The aim here is to find the pressure at which AlGa3O6 (Cm) has a lattice parameter a of 12.4234 Å, within 0.0200 Å, using GFN1-xTB calculations in tblite. The permitted settings are fixed at 0, 2, 4 and 8 GPa, and no other values can be requested.

The search begins with a run at 0 GPa. The result is 12.6037 Å.

Because pressure usually shortens the lattice parameters and the current value is too high, the workflow selects 2 GPa as the next setting. It returns 12.5414 Å.

Drawing a straight line through the two most recent points suggests about 5.8 GPa. The closest setting that can be used is 4 GPa, yielding 12.4775 Å.

Since the value has moved towards the target but not reached it, 8 GPa is tried next, with a result of 12.3642 Å.

As the neighbouring settings 4 GPa and 8 GPa bracket 12.4234 Å but both miss the tolerance, the search closes without a result. The nearest value is 12.4775 Å, obtained at 4 GPa, and a straight line between the two results meets the target at approximately 5.9 GPa.